Finding the shear strain between [001] and [110] that gives YN (rock salt) a set minimum direct gap

Goal: a minimum direct gap of 1.43 eV ± 0.01 eV for YN (rock salt), by varying the shear strain between [001] and [110]. Calculations: TASK, GPAW 26.7.0. Before these calculations, the structures were relaxed using HSE06. The search is restricted to the settings 0, +1.12, +2.25 and +3.38 %.

At 0 %: 1.48 eV.

Since the first run, at an end setting, already gave a value that is too high, only one side is left. Next: +2.25 %, giving 1.43 eV. This is within the tolerance of the target, so the search ends.